Using VASP and PBE, we sought the pressure at which the lattice parameter a of NbRu3O8 (Cmmm) comes to 6.657 Å, with a tolerance of 0.002 Å. The possible settings are 0, 2, 4 and 6 GPa, and no others.

First result: 6.684 Å, at 0 GPa.

So far the result is too high, and pressure usually shortens the lattice parameters. The search therefore moves to 2 GPa, with 6.671 Å.

A linear estimate from the last two runs puts the target at about 4.2 GPa, so we run the closest setting, 4 GPa, and get 6.656 Å.

That is within tolerance, so no further run is needed. The search took three runs.